Goal: which of 15 crystals that contain arsenic has a transverse speed of sound of 2.39 km/s, within 0.07 km/s? Transverse speed of sound calculated one candidate at a time, with MACE-MPA-0 in MACE.

Each candidate already has a calculated mean nearest-neighbour distance. The values are below.

| candidate | structure | mean nearest-neighbour distance (Å) |
|---|---|---|
| In3SbAsP | Cm | 2.642 |
| AlAs | rock salt | 2.638 |
| Al8In2As5P5 | Cm | 2.422 |
| In6As5P | Cm | 2.646 |
| AlGa2In3As4P2 | C222 | 2.501 |
| Ca2MgAs2H4O10 | P-1 | 1.570 |
| Bi2SbAs5Te6 | Pm | 2.836 |
| Ba2ZnBiAs | Ima2 | 2.985 |
| In4As3P | Pm | 2.631 |
| GaIn5As3N3 | Cm | 2.260 |
| B6AsP2N3 | P31m | 1.707 |
| Al4In2Sb3As3 | Cm | 2.572 |
| In4CdAs4Te | R3m | 2.698 |
| Ga7InAs3P5 | Cm | 2.411 |
| Ta2Nb3As5 | C2/m | 2.587 |

We pick using a trend seen before in crystals that contain arsenic. Those with a larger mean nearest-neighbour distance mostly have a lower transverse speed of sound. The trend is not assumed beyond crystals that contain arsenic. B6AsP2N3 first. Result: 5.04 km/s. Over target, so larger mean nearest-neighbour distance next. Candidate Bi2SbAs5Te6, mean nearest-neighbour distance 2.836 Å. Result: 1.47 km/s. Linear estimate for mean nearest-neighbour distance: 2.545 Å. Al4In2Sb3As3 is closest among those left, with 2.572 Å. Value 2.31 km/s. This is below the target, so a crystal with a smaller mean nearest-neighbour distance is next: AlGa2In3As4P2, with 2.501 Å. It gives 2.42 km/s. The crystal we looked for is found. The search ends.